Calculations with FLEUR at the WC level were carried out candidate by candidate to find which of 14 crystals of two elements has an effective electron mass of 0.253 mₑ within 0.010 mₑ. The crystal structures used in these calculations had previously been relaxed at the PBEsol level.

Earlier calculations provide the minimum direct gap for every candidate, as summarized below.

| candidate | structure | minimum direct gap (eV) |
|---|---|---|
| CdS | zinc blende | 1.0 |
| NaI | rock salt | 3.6 |
| NaCl | rock salt | 5.0 |
| MgS | rock salt | 3.7 |
| MgSe | wurtzite | 2.5 |
| MgO | wurtzite | 3.4 |
| Al4C3 | R-3m | 2.0 |
| LiBr | wurtzite | 4.8 |
| MgS | wurtzite | 3.3 |
| SiC | wurtzite | 3.9 |
| KCl | rock salt | 5.2 |
| RuP2 | Pnnm | 1.0 |
| ZnS | zinc blende | 2.1 |
| MgTe | wurtzite | 2.4 |

The choice among the candidates is guided by earlier results for crystals of two elements, in which a larger minimum direct gap mostly came with a larger effective electron mass.

1. A first calculation for ZnS gives 0.167 mₑ.
2. Being too low, this led us to a candidate with a larger minimum direct gap, namely MgS (wurtzite) (3.3 eV), for which the calculation gives 0.254 mₑ.

Since this lies within the tolerance, this crystal is the one that was looked for, and two runs were needed in all.